Here is how I searched 10 crystals of space group P6_3/mmc for a density of 5.2 g/cm³, within 0.1 g/cm³. The runs used PET-OMat-S+D3(BJ) in UPET, one candidate at a time.

Each candidate's mean atomic mass was already available:

| candidate | mean atomic mass (u) |
|---|---|
| AlS | 29.5 |
| SnC | 65.4 |
| AlN | 20.5 |
| BaReH9 | 30.2 |
| Ge | 72.6 |
| InTe | 121.2 |
| SrReH9 | 25.7 |
| CsVBr3 | 84.7 |
| CsHgSb | 151.8 |
| CaReH9 | 21.4 |

I chose by mean atomic mass. In earlier results for crystals of space group P6_3/mmc, crystals with a higher mean atomic mass mostly have a higher density.

I started with CaReH9, which gave 4.5 g/cm³. The result was below the target. So I went to a higher mean atomic mass and chose SnC (65.4 u). That gave 5.1 g/cm³. This one fits, so I stopped here.